Here we search for one setting. What strain along [100] under uniaxial stress brings the volume per atom of GeO2 (rutile) to 9.302 Å³? We accept any result within 0.006 Å³. The runs use UPET 0.3.1 with PET-MAD-S 1.6. Runs are possible at -0.8, 0, +0.8 and +1.6 %, and at no other setting.

The first run is at 0 %. It gives 9.313 Å³.

So far the value is too high. Since stretching a crystal usually gives it more volume, the search moves to −0.8 %. That run gives 9.284 Å³. So the available settings are not fine enough. The target of 9.302 Å³ falls between the results for −0.8 % and 0 %, two neighbours, and both miss. The closer result is for 0 %: 9.313 Å³. A linear estimate places the target at about −0.30 %.